Which strain along [0001] under uniaxial stress gives AlN (P6_3/mmc) the minimum direct gap we want?

At which strain along [0001] under uniaxial stress does the minimum direct gap of AlN (P6_3/mmc) reach 3.664 eV, within 0.020 eV? I answer this with SCAN calculations in GPAW 26.7.0. I took crystal structures that had already been relaxed with PBE. I can only run the calculations at -2.4, -1.2, 0, +1.2 and +2.4 %, so the answer must be picked from these settings.

I start at 0 % and get 3.842 eV.

Too high, but from one point I do not know which way to move. A second run at −2.4 % gives 4.011 eV.

A straight line through the last two runs reaches the target at about +2.5 %. The nearest setting available is +2.4 %, and it gives 3.665 eV.

This is within the tolerance of the target, so I stop here after three runs.